# Adjusting the biaxial strain in the (010) plane to reach a wanted density in Ti4Mo4C5 (Cm)

The task is to find the biaxial strain in the (010) plane that brings the density of Ti4Mo4C5 (Cm) to 6.788 g/cm³, within 0.010 g/cm³. Each run is a calculation with PET-OMAD-S in UPET. Runs are possible only at the settings -1, 0, +1 and +2 %.

At 0 %, the calculation gives 6.884 g/cm³.

Physics helps here: stretching a crystal usually lowers its density. The current value is too high. So we move to +2 %. Its result is 6.710 g/cm³.

From the last two points, a straight line predicts the target at roughly +1.1 %. We choose +1 %, which is closest. The result is 6.792 g/cm³.

That is close enough to 6.788 g/cm³. No further run is needed.